For Ba2LaRuO6 (R-3), which pressure brings the lattice parameter c to 14.73 Å, give or take 0.02 Å? We find out by running PBE in VASP 6.6.1. In this set of calculations, runs are possible at 0, 2.5, 5 and 10 GPa and nowhere in between.

Starting at 0 GPa, we obtain 14.81 Å. We are too high at the moment. Recall that pressure usually shortens the lattice parameters. Following that, we try 2.5 GPa next, which gives 14.69 Å. The results for the neighbouring settings 0 GPa and 2.5 GPa bracket 14.73 Å, but both fall outside the tolerance. The nearest is 2.5 GPa, at 14.69 Å. If we interpolate in a straight line, the target sits at about 1.7 GPa.